The following runs, performed with PBE in VASP 6.6.1, seek the biaxial strain in the (001) plane that brings the minimum direct gap of HfSi2GeO8 (I-4m2) to 1.719 eV, with a tolerance of 0.020 eV. The crystal structures had been relaxed with PBEsol before these calculations were performed. Calculations are available only at the following settings: -3, -2, -1 and 0 %.

At 0 %, the initial calculation yields 1.637 eV. At the extreme setting used first, the value was too low. This leaves only the settings on one side to be tried. The run at −2 % gives 1.838 eV.

Linear estimation from the two latest results suggests a setting of about −0.8 %. The nearest one available, −1 %, returns 1.732 eV. This lies within the tolerance around the target of 1.719 eV, and the search ends after three runs.

The table that follows gathers all of the runs described above, in their original order.

```
strain (%),minimum direct gap (eV)
0,1.637
-2,1.838
-1,1.732
```